Tuning the mean nearest-neighbour distance of Ti4VCN4 (Immm) by biaxial strain in the (001) plane

The question is at which biaxial strain in the (001) plane the mean nearest-neighbour distance of Ti4VCN4 (Immm) reaches 2.059 Å, within 0.002 Å. We answer it with PBEsol calculations in Quantum ESPRESSO. Each run must use one of the settings -1.6, -0.8, 0, +0.8 and +1.6 %. Other settings are not available.

We begin with 0 %, which yields 2.088 Å.

Known from physics: stretching a crystal usually moves its atoms apart. With the current value too high, the search moves to -1.6 % and obtains 2.058 Å. Since this value is within the tolerance, we stop here, after two runs.